The aim is a band gap of 2.615 eV for MgZnGe2O6 (R3), with a tolerance of 0.030 eV. The required biaxial strain in the (0001) plane is located by a series of PBEsol calculations in Quantum ESPRESSO 7.5. The settings considered here are restricted to -2, -1, 0, +1 and +2 %.

The search is begun at 0 %, where 2.975 eV is found. This value is too high, and a single run does not show in which direction to proceed, so a second run is made at -2 %. It gives 3.262 eV. A linear estimate from the last two runs places the target near +2.5 %. The closest setting available is +2 %, and it yields 2.635 eV. With this value, the target of 2.615 eV is met within the tolerance, so the search was ended after three runs.